Calculations with PBE0@PBE in GPAW are made, candidate by candidate, to find which of 8 crystals of four elements reaches a minimum direct gap of 5.3 eV within 0.2 eV. The geometries used here were obtained from an earlier relaxation with PBE. Values of mean atomic mass, already known, are tabulated for the candidates below.

| candidate | structure | mean atomic mass (u) |
|---|---|---|
| Li2NbBiO6 | R-3 | 41 |
| Al3SbAsP | P3m1 | 51 |
| ZnCd2HgSe4 | Cm | 101 |
| NaLaHf2O6 | Fm-3m | 61 |
| MgSn4Se2S3 | Cm | 75 |
| HfSi2GeO8 | I-4m2 | 36 |
| SiSnCO6 | P2 | 28 |
| AlGaB2N4 | P3m1 | 22 |

For crystals of four elements, earlier results indicate that the minimum direct gap is mostly smaller where the mean atomic mass is higher. Candidates are chosen accordingly.

Calculation of the first candidate, AlGaB2N4, yields 5.8 eV.

A higher mean atomic mass is sought because the last value is too high. The candidate SiSnCO6 (28 u) is taken and gives 5.2 eV.

This is the crystal that was looked for. The search is concluded after two runs.